Locating the biaxial strain in the (10-10) plane at which LiMg (WC type) attains a required maximum zone-centre phonon frequency without LO shift

At which biaxial strain in the (10-10) plane does the maximum zone-centre phonon frequency without LO shift of LiMg (WC type) come to 222.0 cm⁻¹ within 1.0 cm⁻¹? This was determined from a series of MEAM calculations performed with LAMMPS. Runs are available at -1.5, -0.75, 0 and +0.75 % and at no other settings.

Starting at 0 %, we obtain 228.7 cm⁻¹. The value is too high. A further run at +0.75 % was needed to determine the direction of the trend, and gives 222.2 cm⁻¹. This lies within the tolerance, and the search ends here.